Calculations with PET-OMAD-S+D3(BJ) in UPET are made, one candidate after another, to find which of 13 crystals of space group R3m reaches a Young's modulus of 114.49 GPa within 7.00 GPa.

Listed below is the mean nearest-neighbour distance of each candidate, as found in earlier calculations.

| candidate | mean nearest-neighbour distance (Å) |
|---|---|
| MgSnN2 | 2.03 |
| Y2ScGaN4 | 2.27 |
| In5BiSb4 | 2.80 |
| AlIn4As5 | 2.55 |
| Bi2Sb2Te2Se3S | 2.82 |
| In5SbP4 | 2.54 |
| Al4B3As6N | 2.09 |
| BiSb3Se6 | 2.82 |
| Al5AsP4 | 2.36 |
| Zn2PBr | 2.33 |
| AlBAsN | 1.78 |
| AlGa4Sb5 | 2.62 |
| AlInO3 | 1.93 |

Within crystals of space group R3m, earlier calculations show that a lower Young's modulus mostly accompanies a larger mean nearest-neighbour distance. Candidates are chosen with this in mind.

Starting with AlInO3, one obtains a Young's modulus of 229.59 GPa. Being too high, this result points to a crystal with a larger mean nearest-neighbour distance. The choice falls on AlIn4As5 (2.55 Å), which yields 69.54 GPa. According to a linear estimate, a mean nearest-neighbour distance of approximately 2.38 Å should meet the target. The nearest of the remaining crystals is Al5AsP4, whose mean nearest-neighbour distance is 2.36 Å, and the calculation gives 105.63 GPa. A straight line through the last two results places the target at a mean nearest-neighbour distance of about 2.31 Å. Of the remaining candidates, Zn2PBr comes nearest (2.33 Å), and it gives 46.90 GPa. The outcome for Zn2PBr departs from what the mean nearest-neighbour distance would suggest, moving away from the target. With this in mind, the search is continued. As the result falls short of the target, the next candidate should have a smaller mean nearest-neighbour distance. MgSnN2, with 2.03 Å, gives 147.04 GPa. On a linear estimate from the two most recent results, the target corresponds to a mean nearest-neighbour distance near 2.13 Å. The closest remaining candidate is Al4B3As6N, at 2.09 Å. Its result is 110.58 GPa. This value agrees with the target of 114.49 GPa within the tolerance, so this crystal is the one sought.